### A search among crystals that contain magnesium for a given longitudinal speed of sound

We search 16 crystals that contain magnesium for a longitudinal speed of sound of 5.663 km/s. The tolerance is 0.100 km/s. Candidates are calculated one after the other with SevenNet-l3i5 in SevenNet.

For each candidate, the known mean atomic mass is given below.

| candidate | structure | mean atomic mass (u) |
|---|---|---|
| MgMn2B2 | Cmmm | 31.16 |
| MgSiO3 | C2/m | 20.08 |
| MgZn6CdO8 | Cm | 41.06 |
| MgZnO2 | Cm | 30.42 |
| MgSnO3 | R32 | 38.20 |
| MgZnO2 | Pmc2_1 | 30.42 |
| MgZn4CdO6 | Cm | 41.19 |
| MgSnAs2 | P3m1 | 73.21 |
| MgTiInC | P-6m2 | 49.75 |
| MgZn3Ge4O12 | C2 | 35.15 |
| Mg2TiSn3O10 | Cm | 38.29 |
| Mg3NiSi2O8 | Pmc2_1 | 22.55 |
| MgScGaO4 | R3m | 29.00 |
| MgAlGaO4 | Imma | 26.43 |
| Mg3ZnGe4O12 | C2 | 31.04 |
| MgGa2O4 | spinel | 32.54 |

This trend holds for crystals that contain magnesium in earlier results: a higher mean atomic mass mostly means a lower longitudinal speed of sound. It guides the next choice.

For MgZnO2 (Pmc2_1), the first candidate, the longitudinal speed of sound is 6.554 km/s. Since the value is too high, we try Mg2TiSn3O10. Its mean atomic mass of 38.29 u is higher. The result is 6.603 km/s. For Mg2TiSn3O10, the value went the wrong way. The mean atomic mass alone does not decide the result. We continue. Since the value is too high, we try MgTiInC. Its mean atomic mass of 49.75 u is higher. The result is 4.668 km/s. The last two results suggest, by a linear estimate, a mean atomic mass of about 43.86 u. MgZn4CdO6 is closest among those left, at 41.19 u. It yields 5.643 km/s. It meets the target within the tolerance. The search ends after four runs.